# A survey of crystals of space group P3m1 for a target volume per atom

Which of 14 crystals of space group P3m1 attains a volume per atom of 32.67 Å³, within a tolerance of 0.70 Å³? Candidates are calculated in turn, at the PBEsol+D3 level in SIESTA 5.4.2. For each candidate, the mean atomic mass is available beforehand, as shown below.

| candidate | mean atomic mass (u) |
|---|---|
| Al2SbAs | 63 |
| Ga6SbAs3N2 | 66 |
| In2SbAs | 107 |
| GaBP2 | 36 |
| Ga2SbAs | 84 |
| ZnCdTe2 | 108 |
| Mg2SeS | 40 |
| NaLiS2 | 24 |
| Al2BiAs | 84 |
| Zn3Te2Se | 88 |
| ZnCdO2 | 52 |
| GaIn3Se3S | 85 |
| ZnPbI4 | 130 |
| MgZn3O4 | 36 |

Among crystals of space group P3m1, a higher mean atomic mass has generally gone together with a larger volume per atom in earlier results. The search makes use of this.

First in line is NaLiS2, with a calculated volume per atom of 18.46 Å³.

To raise the result, a candidate with a higher mean atomic mass is needed, and Zn3Te2Se (88 u) is calculated next, giving 26.10 Å³.

Of the candidates not yet calculated, ZnPbI4, with a mean atomic mass of 130 u, lies nearest to the linear estimate of 143 u. It gives 34.49 Å³.

Joining the last two results by a straight line suggests a mean atomic mass near 121 u. Among those left, ZnCdTe2 (108 u) is the nearest and gives 30.92 Å³.

No crystal meeting the target of 32.67 Å³ was found. On the basis of the results and of the rule by which candidates were chosen, its mean atomic mass ought to lie between 108 u and 130 u. None of the untried candidates falls there, and the closest result, that of ZnCdTe2, was 30.92 Å³.